A search over biaxial strain in the (001) plane for a chosen mean nearest-neighbour distance of Ba3Zr2S7 (I4/mmm)

For Ba3Zr2S7 (I4/mmm), the question was at which biaxial strain in the (001) plane its mean nearest-neighbour distance would equal 2.6931 Å, to within 0.0020 Å. Runs with PET-MAD-S 1.6 in UPET 0.3.1 were made to answer it. Runs could be performed only at -2.4, -1.6, -0.8 and 0 %.

The first run, at 0 %, gave 2.6974 Å. At this stage the result was too high. It is known that stretching a crystal usually moves its atoms apart, so the search moved to -1.6 %. There the value was 2.6811 Å. The runs at -1.6 % and 0 % lay on either side of the target, so -0.8 % was tried next. The result was 2.6895 Å. For -0.8 % and 0 %, two neighbouring settings, the results enclosed the target of 2.6931 Å without either coming within the tolerance. I therefore recorded -0.8 % as the closest, with 2.6895 Å. Along a straight line between the two results, the target was reached at about -0.44 %.

The runs were recorded as follows, listed in the order of execution.

```
strain (%)  mean nearest-neighbour distance (Å)
0                                        2.6974
-1.6                                     2.6811
-0.8                                     2.6895
```